Bulk modulus of La (fcc) as a function of share of La replaced by Y

The search determines the share of La replaced by Y at which the bulk modulus of La (fcc) reaches 39 GPa to within 1 GPa, using PBEsol calculations in VASP 6.6.1. The computed data cover only the settings 0, 25, 50, 75 and 100 %.

The search starts at 100 %, with 42 GPa.

The next run uses 50 % and gives 34 GPa. It lies on the only remaining side, because the first run, at an extreme setting, was too high.

A straight line through the last two runs reaches the target at about 81 %, and the nearest available setting, 75 %, gives 39 GPa.

The target of 39 GPa is thus met within the tolerance.